To establish the biaxial strain in the (010) plane that gives Ta2O5 (Pbam) a density of 6.197 g/cm³, within 0.020 g/cm³, a series of LDA calculations is run in VASP. Calculations are available only at -1.2, 0, +1.2 and +2.4 %.

Starting at 0 %, the calculation gives 6.291 g/cm³. Because stretching a crystal usually lowers its density, a value that is too high points to +2.4 % as the next setting. This run gives 5.992 g/cm³. A straight line through the two most recent results suggests the target near +0.8 %. The closest available setting is at +1.2 %, and there the value is 6.192 g/cm³. This is within the tolerance of the target, and the search ends here.